# Finding the biaxial strain in the (100) plane that gives AlIn3As2P2 (Cm) the wanted minimum direct gap

For AlIn3As2P2 (Cm), we search for the biaxial strain in the (100) plane that gives a minimum direct gap of 0.46 eV, with a tolerance of 0.01 eV. The calculations use PBEsol in GPAW. You can pick from 0, +1.5, +3 and +4.5 %, and no other settings are possible for the runs.

We start at 0 % and get 0.53 eV. The first run used the setting at one end of the range, and its result was already too high. That leaves only the settings on one side, so the next run uses +1.5 %, which gives 0.47 eV. This value is close enough to the target, and we stop after two runs.